### Finding the biaxial strain in the (001) plane at which Ga2AsP (P-4m2) reaches a target mean nearest-neighbour distance

For Ga2AsP (P-4m2), which biaxial strain in the (001) plane brings the mean nearest-neighbour distance to 2.392 Å? We accept a result within 0.002 Å. Calculations are done with PW91, using Quantum ESPRESSO. Only -4.5, -3, -1.5 and 0 % can be used as settings.

Starting at 0 % gives 2.420 Å. The current result is too high. We know that stretching a crystal usually moves its atoms apart. So we move to -1.5 %. The result there is 2.406 Å. Draw a straight line through the last two points. It hits the target near -3.0 %. The next run is at -3 % and gives 2.392 Å. Close enough. The search stops after three runs.

All runs so far are collected in the table below, in order.

```
strain (%)  mean nearest-neighbour distance (Å)
0                                         2.420
-1.5                                      2.406
-3                                        2.392
```